Runs at different values of the biaxial strain in the (010) plane were performed with PBEsol in the unnamed plane-wave code in order to bring the in-plane stress of MnFe5 (P2/m) to 2.363 GPa, within 0.400 GPa. Runs are possible at -1, -0.5, +0.5 and +1 % only, and no other settings were considered.

At -0.5 %, a value of -2.266 GPa is obtained.
It is known that more stretching needs more tensile stress. With the value so far too low, +1 % was therefore calculated next, giving 4.071 GPa.
The straight line through the two latest values crosses the target at roughly +0.60 %. Accordingly, +0.5 % is chosen as the nearest available setting, and 2.089 GPa is obtained.
This result meets the target within the tolerance. The search was accordingly concluded, three runs having been made in all.